**On the strain along [100] under uniaxial stress at which RbLiF2 (C2/c) attains a prescribed minimum direct gap**

For RbLiF2 (C2/c), the aim is a minimum direct gap of 6.540 eV, within 0.006 eV, and the quantity to be varied is the strain along [100] under uniaxial stress. The calculations were carried out at the PBE level in CP2K. The geometries used here are those obtained from an earlier relaxation with PBEsol. Calculations are, however, available only at -1, 0, +1 and +2 %, so the answer must be drawn from these settings alone.

The calculation at +2 % returns 6.492 eV. At the extreme setting tried first, the value came out too low. This leaves only the settings on one side of it, and of these 0 % is the next to be tried, yielding 6.550 eV. Since 0 % and +2 % bracket the target, +1 %, lying between them, is tried next and yields 6.522 eV. Thus no available setting reproduces the target of 6.540 eV to within the tolerance. It lies between the values obtained for the adjacent settings 0 % and +1 %. The closer is 0 %, with 6.550 eV, and interpolating in a straight line between the two gives about +0.4 %.